A search over crystals of space group Fm-3m for a target shear modulus

We have 11 crystals of space group Fm-3m. We want one with a shear modulus of 55 GPa, give or take 2 GPa. Each candidate is calculated separately with SevenNet-l3i5 in SevenNet 0.13.0. From earlier calculations, we already know the formation energy of each candidate. Here they are.

```
candidate  formation energy (eV/atom)
BaSrTa2O6                     -2.8620
HfTiPb2O6                     -2.4166
Ba2HfPbO6                     -2.5440
SrEuTi2O6                     -3.1449
Ba2TiPbO6                     -2.3897
SrTi2PbO6                     -2.7164
Sr2GePbO6                     -1.9029
CaTi2GeO6                     -2.5157
Ba2ZrPbO6                     -2.4742
BaSrHf2O6                     -3.3709
NaNb2BiO6                     -2.0041
```

Among crystals of space group Fm-3m, earlier results link the two properties. A higher formation energy mostly comes with a lower shear modulus. That guides the next choice.

Take BaSrTa2O6 first. It gives 70 GPa. The value is above the target. Next comes a crystal with a higher formation energy: Ba2ZrPbO6, at -2.4742 eV/atom. Its result is 69 GPa. That is too high. So we want a crystal whose formation energy is higher. We take NaNb2BiO6, with a formation energy of -2.0041 eV/atom. It gives 54 GPa. This meets 55 GPa within the tolerance. So the search has found its crystal.